### Adjusting biaxial strain in the (001) plane to reach a target maximum zone-centre phonon frequency without LO shift in NbC (rock salt)

We want the biaxial strain in the (001) plane at which NbC (rock salt) has a maximum zone-centre phonon frequency without LO shift of 530.4 cm⁻¹, to within 1.0 cm⁻¹. The runs below use PBE in CP2K 2026.2. Keep in mind that the calculations are available at 0, +0.75, +1.5 and +2.25 % and at no other settings.

Starting at 0 %, we obtain 510.0 cm⁻¹. We began at the edge of the range of settings, and the value fell short. The search can only continue on the remaining side, and the next candidate is +0.75 %, giving 518.1 cm⁻¹. Right direction, not far enough. At +1.5 %, further along, we get 524.9 cm⁻¹. Fitting a straight line to the last two runs gives about +2.11 %. The nearest available setting, +2.25 %, yields 530.8 cm⁻¹. This is acceptably close to the target of 530.4 cm⁻¹, so the search is complete.

The runs described above are listed here in the order in which they were carried out.

| strain (%) | max. phonon at Γ, no LO shift (cm⁻¹) |
|---|---|
| 0 | 510.0 |
| 0.75 | 518.1 |
| 1.5 | 524.9 |
| 2.25 | 530.8 |